# Maximum atomic spin moment of CoSi (CsCl type) as a function of thickness of a film with (110) faces

For CoSi (CsCl type), the thickness of a film with (110) faces is sought that gives a maximum atomic spin moment of 0.22 μB, with a tolerance of 0.02 μB. All runs use PBEsol in VASP 6.6.1. The available settings are limited to 5.8, 7.8, 9.7 and 11.7 Å, and each run uses one of these.

Run 1, at 9.7 Å, gives 0.50 μB. Above target, direction unknown. Second run at 5.8 Å: 0.17 μB. With the target lying between the results at 5.8 Å and 9.7 Å, a run at 7.8 Å follows, returning 0.23 μB. This is within the tolerance, and the search ends.